# The band gap of crystals with the wurtzite structure and the selection of a candidate

Among 10 crystals with the wurtzite structure, one was sought whose band gap came to 0.4 eV, to within 0.1 eV. The candidates were calculated one by one with LDA, using FLEUR MaX-R8.1. The calculations started from structures that had already been relaxed with PBEsol.

The table below lists the mean atomic mass of the candidates, which was known before the search began.

| candidate | mean atomic mass (u) |
|---|---|
| HgSe | 139.78 |
| CdSe | 95.69 |
| GaP | 50.35 |
| HgS | 116.33 |
| SnC | 65.36 |
| CdS | 72.23 |
| WAs | 129.38 |
| CdO | 64.20 |
| ZnS | 48.72 |
| InN | 64.41 |

For crystals with the wurtzite structure, earlier work had found that the band gap tended to be smaller when the mean atomic mass was higher. This served as a guide in choosing candidates.

For ZnS, the first candidate, the band gap was 2.0 eV. This was too high, so a crystal with a higher mean atomic mass was taken next: WAs, whose mean atomic mass was 129.38 u. It gave 0.0 eV. By a linear estimate through the last two results, the target lay at a mean atomic mass of about 113.25 u. Of those not yet calculated, HgS, at 116.33 u, came closest. It gave 0.0 eV. Since the result was too low, the search moved to CdSe, a crystal with a lower mean atomic mass of 95.69 u. Its value was 0.4 eV. This result met the target of 0.4 eV within the tolerance, so the crystal sought had been identified after four runs.